# Locating a target substitution energy among point defects in crystals that contain silicon

For a set of 11 point defects in crystals that contain silicon, a candidate with a substitution energy of 5.8 eV, within 0.2 eV, was sought. The calculations were performed with the unnamed plane-wave code and r2SCAN+D3(BJ), one candidate at a time. Values of the distance to the site's neighbours are available from earlier calculations for all candidates and are collected in the following table.

| candidate | crystal structure | defect | mean distance to neighbours (Å) |
|---|---|---|---|
| Ti2SiGe | Pmmm | Al-doped, −1.2% biaxial strain in the (100) plane, cell of 32 atoms | 2.744 |
| Si3SnC4 | P-43m | Ga-doped, cell of 64 atoms | 2.005 |
| SiGeSn2O8 | Imm2 | In-doped, cell of 48 atoms | 2.094 |
| ZnAg2SiS4 | Pc | Se-doped, cell of 32 atoms | 2.502 |
| SiO2 | P4_2/mnm | Be-doped, cell of 48 atoms | 1.810 |
| CdSiP2 | I-42d | Ga-doped, cell of 32 atoms | 2.333 |
| HfSiC2 | P3m1 | P-doped, cell of 36 atoms | 2.408 |
| SiC | P6_3mc | Mg-doped, cell of 48 atoms | 2.094 |
| RuSi | P2_13 | Tc-doped, cell of 32 atoms | 2.682 |
| ScSiSe3 | – | Ge-doped, sheet, cell of 40 atoms | 2.350 |
| BaSi2 | P4_332 | Al-doped, cell of 48 atoms | 2.498 |

The choice of the next candidate was based on earlier results for point defects in crystals that contain silicon, according to which a larger distance to the site's neighbours is mostly accompanied by a lower substitution energy. Initially, Ga-doped CdSiP2 was calculated, and its substitution energy was found to be 0.8 eV. A crystal with a smaller distance to the site's neighbours was required, since the result was too low. For Be-doped SiO2, with 1.810 Å, the calculation yielded 5.8 eV. This crystal matches the target of 5.8 eV within the tolerance and was accordingly taken as the result of the search.